The aim was to find, among 17 crystals that contain magnesium, a crystal whose elastic constant C11 equals 109.42 GPa to within 9.00 GPa. Each candidate was calculated in turn using MACE-MPA-0 in MACE 0.3.16.

The mean nearest-neighbour distance of each candidate, as obtained in earlier calculations, appears in the table below.

| candidate | structure | mean nearest-neighbour distance (Å) |
|---|---|---|
| Mg2Ge | antifluorite | 2.7656 |
| Mg2AgAu | Heusler | 2.8650 |
| Mg2Co3Pd3C2 | P-4m2 | 2.1066 |
| Mg4HfSiO8 | F-43m | 1.8890 |
| Mg6MnO8 | Fm-3m | 2.0416 |
| MgAlNi6C2 | P4/mmm | 2.0388 |
| SrMgCuP2 | P3m1 | 2.6290 |
| LaMgNO | P4/mmm | 2.3389 |
| MgZnS2 | P-4m2 | 2.3958 |
| BaMg2Sb2 | P-3m1 | 3.0262 |
| MgCdHg8Se10 | P3m1 | 2.6992 |
| MgZn2Cd2S5 | R3m | 2.4335 |
| Mg2ZnGeO4 | P4/mmm | 2.2042 |
| MgTiZnSnO6 | R3 | 1.9725 |
| Mg3GaAu3Sb | R3m | 2.7459 |
| MgCu4P2 | P4_2/mnm | 2.3841 |
| Mg2TiSnO6 | R3 | 1.9932 |

The selection relied on a trend seen in earlier results for crystals that contain magnesium, in which a larger mean nearest-neighbour distance usually accompanies a lower elastic constant C11.

The search started with Mg2AgAu, yielding 81.27 GPa. The result lies below the target. The next candidate, Mg3GaAu3Sb, has a smaller mean nearest-neighbour distance (2.7459 Å) and gave 49.94 GPa. Contrary to the rule of thumb, the value for Mg3GaAu3Sb lies further from the target, so the mean nearest-neighbour distance is not all that matters. The search was continued. Since the value was too low, MgZn2Cd2S5 was calculated next, its mean nearest-neighbour distance of 2.4335 Å being smaller. The result was 89.22 GPa. Joining the last two results by a straight line gives a mean nearest-neighbour distance of approximately 2.2728 Å for the target. The candidate nearest to this, LaMgNO (2.3389 Å), returned 181.91 GPa. A straight line through the last two results places the target at a mean nearest-neighbour distance of about 2.4129 Å. Of the remaining candidates, MgZnS2 (2.3958 Å) comes closest, and it gave 107.10 GPa. As the value lies within the tolerance, this is the crystal sought, found after five runs.